The biaxial strain in the (111) plane needed for a chosen in-plane stress in YZn (CsCl type)

The question is at which biaxial strain in the (111) plane the in-plane stress of YZn (CsCl type) reaches 1.596 GPa, within 0.300 GPa. We answer it with PBEsol calculations in the unnamed code. The settings we can actually compute are -2, -1, +1 and +2 %, and no others.

The first calculation is at +2 %, and it gives 2.692 GPa. The current value is too high, and more stretching needs more tensile stress. So the next run uses +1 %. The result is 1.395 GPa. That is inside the tolerance. No further runs are needed. Between the runs, a setting of about +1.15 % would hit 1.596 GPa exactly.